FeCo (CsCl type): finding the pressure that gives a chosen volume per atom

Goal: find the pressure at which FeCo (CsCl type) has a volume per atom of 10.87 Å³ (±0.03 Å³). All runs used PBEsol in GPAW 26.7.0. Runs are only available at 0, 5, 10 and 15 GPa.

At 0 GPa the result is 11.10 Å³. The value is too high, and since pressure lowers the volume per atom, the next run uses 10 GPa. It gives 10.66 Å³. A straight line through the last two runs reaches the target at about 5.2 GPa. The nearest available setting is 5 GPa, which gives 10.87 Å³. That is within the tolerance, so the search stops here.